For PbSb2O6 (P-31m), the pressure that gives a lattice parameter a of 5.3478 Å, within 0.0030 Å, is sought with revPBE calculations in GPAW. The search is limited to runs at 0, 1.5, 3, 4.5 and 6 GPa.

At 0 GPa, the result is 5.3929 Å. It is known that pressure usually shortens the lattice parameters. With the current value too high, the next setting is 3 GPa, giving 5.3627 Å. A straight line through the last two runs reaches the target at about 4.5 GPa. The nearest available setting, 4.5 GPa, gives 5.3498 Å. This is within tolerance of the target, 5.3478 Å, and the search ends after three runs.